The aim is to determine the share of La replaced by Y at which the longitudinal speed of sound of KLaTe2 (R-3m) reaches 3.32 km/s to within 0.01 km/s. The question is addressed through calculations with PBEsol in VASP. Runs were possible at 0, 33.3, 66.7 and 100 % only, and the discussion below is confined to these settings.

As a starting point, the calculation at 0 % gives 3.15 km/s.

The value obtained at the extreme setting used first is too low. This leaves only the settings on one side to be examined, beginning with 66.7 %, for which the calculation gives 3.32 km/s.

With this result, the target of 3.32 km/s is met within the tolerance, and the search concludes after two runs.